The share of In replaced by Al required for InSb (zinc blende) to have a volume per atom of 31.1 Å³, within a tolerance of 0.3 Å³, is found through a series of MACE-MPA-0 calculations in MACE. Runs can be carried out at 0, 25, 50, 75 and 100 %, and at no other setting.

The search begins at 25 %, where the result is 34.4 Å³.

The value is above the target, but one result cannot show how the setting should change. A second run at 75 % gives 31.3 Å³. The result therefore matches the target of 31.1 Å³ within the tolerance, and no further runs are needed.